At what biaxial strain in the (001) plane does the in-plane stress of TaW6 (I4/mmm) reach 4.4 GPa, within 0.8 GPa? Calculations with PBE in VASP are used to answer this. The available settings are limited to -1.5, -0.75, +0.75 and +1.5 %.

The first run, at -1.5 %, gives -8.4 GPa.

The value so far is too low. Since more stretching needs more tensile stress, the next setting is +0.75 %, which gives 4.0 GPa. With this result inside the tolerance, the search is complete after two runs.